# A search over crystals that contain zirconium for a given basal-plane phonon-limited resistivity at 300 K

The task is to find, among 10 crystals that contain zirconium, a crystal with a basal-plane phonon-limited resistivity at 300 K of 11.9 μΩ cm, within 2.0 μΩ cm. Candidates are calculated one after another with r2SCAN in the unnamed code. Earlier calculations give the Fermi velocity for each candidate, as shown below.

| candidate | structure | mean Fermi velocity (×10⁵ m/s) |
|---|---|---|
| ZrTaC2 | R-3m | 7.7 |
| LaZrN2 | R-3m | 7.4 |
| ZrNbC2 | R-3m | 6.6 |
| Zr2CN | R-3m | 8.5 |
| ZrHfC | R3m | 3.8 |
| ZrWC2 | P-6m2 | 3.1 |
| ZrVSi2 | P4/mmm | 3.2 |
| ZrNbC2 | P4/mmm | 7.1 |
| ZrVC2 | R-3m | 4.1 |
| ZrNbSi | P3m1 | 4.7 |

For crystals that contain zirconium, earlier results indicate that a higher Fermi velocity mostly goes with a lower basal-plane phonon-limited resistivity at 300 K, and the choice of candidates is guided by this.

The calculation for ZrTaC2, the first candidate, yields 18.5 μΩ cm. Too high. We move to a higher Fermi velocity and take Zr2CN, whose Fermi velocity is 8.5 ×10⁵ m/s. The result is 12.6 μΩ cm. Since this is within the tolerance, this crystal is the one that was looked for.